Target: a density of 6.705 g/cm³ ± 0.030 g/cm³ for La2YTaO7 (Cmmm). The setting varied is pressure, and each run is a PET-OMat-S calculation in UPET. The available settings are limited to 0, 2.5, 5, 7.5 and 10 GPa.

The first run, at 0 GPa, gives 6.651 g/cm³.

The value so far is too low. Since pressure raises the density, the next run used 5 GPa, which gave 6.904 g/cm³.

Since the results at 0 GPa and 5 GPa bracket the target, the next run is at 2.5 GPa, which gives 6.780 g/cm³.

Between the neighbouring settings 0 GPa and 2.5 GPa the result passes through 6.705 g/cm³, but no available setting lands within the tolerance. The best is 0 GPa, which gave 6.651 g/cm³. By linear interpolation the target would be reached at about 1.0 GPa.